Using SIESTA with PBEsol, we locate the biaxial strain in the (0001) plane at which YAlN2 (P3m1) reaches a density of 4.176 g/cm³ to within 0.007 g/cm³. The available settings are limited to -2, -1, 0, +1 and +2 %.

A first run at 0 % gives a value of 4.204 g/cm³. The current value is too high. Since stretching a crystal usually lowers its density, the next run uses +2 % and gives 4.141 g/cm³. From a straight line through the two most recent runs, the target lies at roughly +0.9 %. At +1 %, the closest available setting, we find 4.171 g/cm³. This satisfies the tolerance, and the search concludes.

All runs from the procedure above appear in the following table in the order we carried them out.

| strain (%) | density (g/cm³) |
|---|---|
| 0 | 4.204 |
| 2 | 4.141 |
| 1 | 4.171 |